Screening crystals of space group C2/m that contain silicon by volume per atom

We look for a volume per atom of 13.461 Å³, within 0.300 Å³, among 12 crystals of space group C2/m that contain silicon, calculating one candidate at a time with LDA in SIESTA 5.4.2. The mean atomic mass of every candidate is already known:

```
candidate   mean atomic mass (u)
Si3SnO8                    27.58
Sc2Si2O7                   23.46
Si3Ge2SnN8                 32.88
Hg3Os4Si3                 144.69
Zr2Si3GeN8                 32.24
NbWSi4                     64.85
SiGePb2O8                  53.59
Mg2SiGeO6                  24.53
TaWSi4                     79.52
Si4Ge3                     47.18
VWSi4                      57.85
Si3GeO8                    23.74
```

In earlier results for crystals of space group C2/m that contain silicon, the volume per atom mostly rises with the mean atomic mass, so a higher mean atomic mass points to a larger volume per atom. This guides our choice. The calculation for Zr2Si3GeN8, the first candidate, gives 10.295 Å³. Since the value is too low, the next candidate has a higher mean atomic mass: NbWSi4 with 64.85 u, giving 13.690 Å³. That matches 13.461 Å³ closely enough, and we have found our crystal.